Of 14 films that contain antimony, the one whose surface energy equals 0.890 J/m² to within 0.040 J/m² is to be identified. Calculations are done singly, with MACE-MPA-0 using MACE.

The table below lists the mean nearest-neighbour distance of the candidates, taken from previous calculations.

| candidate | crystal structure | film | mean nearest-neighbour distance (Å) |
|---|---|---|---|
| ScNbCo2Sb2(11-20) | R3m | 6.3 Å | 2.514 |
| LaSbSe2O(100) | P4/nmm | 4.1 Å | 2.480 |
| SrSb2O6(10-11) | P-31m | 3.5 Å | 2.023 |
| Al3SbPN(010) | Cm | 7.3 Å | 2.088 |
| In3Sb2As(010) | Imm2 | 13.8 Å | 2.736 |
| Ga2InSbP2(100) | I-4m2 | 6.2 Å | 2.458 |
| PdSb2(001) | C2/c | 12.0 Å | 2.660 |
| AlGa3SbAs3(010) | Cm | 6.1 Å | 2.479 |
| In5Sb3AsP(11-20) | R3m | 4.5 Å | 2.676 |
| Na3Li3Sb2(11-20) | P3m1 | 5.1 Å | 2.854 |
| Ru2SbP(100) | Pmn2_1 | 4.7 Å | 2.403 |
| SrCd2SbP(11-20) | P3m1 | 4.5 Å | 2.762 |
| AlGa2SbAs2(100) | I-4m2 | 6.3 Å | 2.491 |
| Ba2LaSbO6(010) | C2/m | 6.1 Å | 2.167 |

Previous results for films that contain antimony point to an opposing tendency, namely that a larger mean nearest-neighbour distance mostly accompanies a lower surface energy. This informs the choice. The search began with Al3SbPN(010). Its surface energy came out as 0.539 J/m². Too low. Following the rule of thumb, SrSb2O6(10-11) was chosen next for its smaller mean nearest-neighbour distance of 2.023 Å, and it gave 0.863 J/m². The result matches the target of 0.890 J/m², so this is the crystal that was looked for. The search took two runs.